Calculations with PBEsol in CP2K are made for one candidate at a time, to find which of 10 crystals of space group P3m1 has a density of states near the Fermi level of 0.26 states/eV per atom within 0.02 states/eV per atom. Structures relaxed previously with rev-vdW-DF2 were used for these calculations.

Values of the mean atomic mass are known for all candidates and are summarised below.

```
candidate   mean atomic mass (u)
TiWSeS3                    67.81
ZrPbAsN                    96.84
TiReSe2S2                  76.02
PtSnPbC                   133.25
NbReSe2S2                  83.53
Sn2Te2SeS                 100.61
VWTeSe3                    99.88
Si3GeSnC3                  38.95
Si3Ge2PbC2                 57.59
HfSi3SnC3                  52.19
```

Earlier results for crystals of space group P3m1 show that a higher mean atomic mass mostly goes with a higher density of states near the Fermi level. This is used to guide the choice. The first candidate is Si3Ge2PbC2, for which a density of states near the Fermi level of 0.18 states/eV per atom is obtained. This is too low, so a crystal with a higher mean atomic mass is taken next: TiWSeS3, with 67.81 u. It gives 0.27 states/eV per atom. The crystal sought is thus found after two runs.